**Searching crystals of space group I4/mmm for a chosen formation energy**

Among 9 crystals of space group I4/mmm, one was sought with a formation energy of −0.675 eV/atom, within 0.100 eV/atom. The PBE+U calculations, run in VASP, took one candidate at a time. The known mean atomic mass of the candidates is shown in the following table.

```
candidate,mean atomic mass (u)
SmGdIr2B8,64.88
MgV2F8,25.29
Ca3Fe2O6,29.81
Eu2Ga10Pd,85.20
Sr3Fe2O6,42.78
SrCr2Mo2O9,37.68
Ba3Fe2O6,56.33
Ba2ZrVO6,51.28
SrYFe2O5,40.91
```

Previous calculations on crystals of space group I4/mmm had shown a tendency for the formation energy to be higher when the mean atomic mass was higher. That tendency guided which candidate came next.

The calculation for MgV2F8, the first candidate, gave −3.251 eV/atom. With the result too low, the next pick was SmGdIr2B8, whose mean atomic mass was higher at 64.88 u. It gave −0.615 eV/atom. That was close enough to −0.675 eV/atom, so this crystal was the one the search had been looking for. It took two runs.